Calculations with RPBE, done in Quantum ESPRESSO, are used to find the biaxial strain in the (0001) plane at which the Fermi velocity of Zr2NCl (P-6m2) comes to 3.54 ×10⁵ m/s, within a tolerance of 0.03 ×10⁵ m/s. Structural relaxation was done beforehand, with PBE. For reference, the available settings are -1.2, 0, +1.2 and +2.4 %, and no others.

The search starts at 0 %, with a result of 3.95 ×10⁵ m/s.

Since the result is too high and the direction is not yet known, the next run is at -1.2 %. It yields 4.14 ×10⁵ m/s.

From the last two runs, a linear estimate gives roughly +2.6 %. The next run is at +2.4 %, the nearest available setting, with a result of 3.54 ×10⁵ m/s.

With this, the target of 3.54 ×10⁵ m/s is reached within the tolerance, and no further runs are needed.